Finding the right number of layers for a chosen ionisation energy in GaSe (P-6m2)

The question is simple: for which number of layers does the ionisation energy of GaSe (P-6m2) come to 5.47 eV, within a margin of 0.03 eV? Calculations with LDA in GPAW 26.7.0 supply the answer. Only certain settings are open to the calculations here, namely 1, 2, 3 and 4 layers.

The first run, at 1 layer, gives 6.06 eV.

The search began at an extreme setting, and the result came out too high. That leaves settings on one side only. Trying 3 layers next gives 5.47 eV. That lies within the tolerance, and no further runs are needed.